**The minimum direct gap of crystals that contain magnesium: a screening study**

We search 9 crystals that contain magnesium for a crystal whose minimum direct gap is 3.01 eV to within 0.20 eV. Each candidate is calculated separately with GLLB-SC, using GPAW. The crystal structures used here had been relaxed beforehand with PBEsol.

The table gives the known mean atomic mass of every candidate.

| candidate | structure | mean atomic mass (u) |
|---|---|---|
| MgCd2Te3 | P3m1 | 105.3 |
| MgTe | P6_422 | 76.0 |
| MgTa2O6 | P4_2/mnm | 53.6 |
| MgS | P6_3mc | 28.2 |
| MgSiO3 | C2/m | 20.1 |
| MgHgS2 | P3m1 | 72.3 |
| MgZnCd4Te4Se2 | P3m1 | 100.6 |
| CaMg2As2 | P-3m1 | 47.7 |
| MgZnO2 | I4_1/amd | 30.4 |

The choice is guided by earlier results for crystals that contain magnesium, in which a higher mean atomic mass mostly goes with a smaller minimum direct gap.

The search begins with MgZnO2, for which the minimum direct gap is 4.87 eV.

This is too high, so we move to a crystal with a higher mean atomic mass: CaMg2As2, with 47.7 u. It gives 3.05 eV.

That is within the tolerance, so the search ends with this crystal.